This search covers 16 crystals that contain silicon. The goal is an effective hole mass of 2.06 mₑ within 0.10 mₑ, and candidates are calculated one after another using r2SCAN in VASP.

For each candidate we already have the minimum direct gap from previous calculations, as listed here:

<table>
<tr><th>candidate</th><th>structure</th><th>minimum direct gap (eV)</th></tr>
<tr><td>Si9Ge5</td><td>C2</td><td>1.13</td></tr>
<tr><td>Mg2SiH2O5</td><td>Imm2</td><td>5.34</td></tr>
<tr><td>Ti2SiGeO8</td><td>Immm</td><td>1.63</td></tr>
<tr><td>ZnCuAgSiSe4</td><td>I-4</td><td>0.71</td></tr>
<tr><td>Si5Sn3</td><td>Pm</td><td>0.52</td></tr>
<tr><td>Hf2TiSiO8</td><td>Pm</td><td>2.37</td></tr>
<tr><td>Hf3Si3N8</td><td>R3</td><td>3.21</td></tr>
<tr><td>In2Si2O7</td><td>Fd-3m</td><td>3.15</td></tr>
<tr><td>SiPbO3</td><td>Amm2</td><td>1.81</td></tr>
<tr><td>Si5Ge7P16</td><td>P1</td><td>0.53</td></tr>
<tr><td>Si4GeC5</td><td>Cm</td><td>2.38</td></tr>
<tr><td>Mg2SiO4</td><td>P-3m1</td><td>5.64</td></tr>
<tr><td>ZrHf2SiO8</td><td>Pm</td><td>3.27</td></tr>
<tr><td>SiCO4</td><td>I4_1md</td><td>5.86</td></tr>
<tr><td>SiP2O7</td><td>P6_3/m</td><td>7.02</td></tr>
<tr><td>SiGe2</td><td>Imma</td><td>0.62</td></tr>
</table>

For crystals that contain silicon, previous results indicate that the effective hole mass mostly rises with the minimum direct gap: a larger minimum direct gap tends to mean a larger effective hole mass. The choice of candidate follows this trend.

1. The first candidate is Hf3Si3N8, and its effective hole mass comes out at 1.92 mₑ.
2. To bring the value up toward the target, we try a larger minimum direct gap. Mg2SiH2O5, at 5.34 eV, gives 6.69 mₑ.
3. According to a straight line through the two most recent results, the target corresponds to a minimum direct gap of about 3.27 eV. The candidate closest to this value is ZrHf2SiO8, with 3.27 eV, and it produces 2.04 mₑ.

This crystal meets the target of 2.06 mₑ within the tolerance, so it is the one we were looking for, found after three runs.